## Biaxial strain in the (100) plane required for a target volume per atom in Al6FeMo (C2/m)

For Al6FeMo (C2/m), runs with PBEsol in VASP 6.6.1 were used to locate the biaxial strain in the (100) plane that gives a volume per atom of 14.60 Å³ ± 0.05 Å³. Results exist for the settings -2.4, -1.2, 0, +1.2 and +2.4 % only. Intermediate settings were not computed.

Starting at -2.4 %, the value obtained is 13.67 Å³. As stretching a crystal usually gives it more volume, and the value obtained so far was too low, the search continued with -1.2 %. The result was 13.91 Å³. On a straight line through the last two results, the target lies at approximately +2.2 %. At +2.4 %, the closest available setting, the value is 14.60 Å³. With this result the target of 14.60 Å³ is met within the tolerance, and the search ends.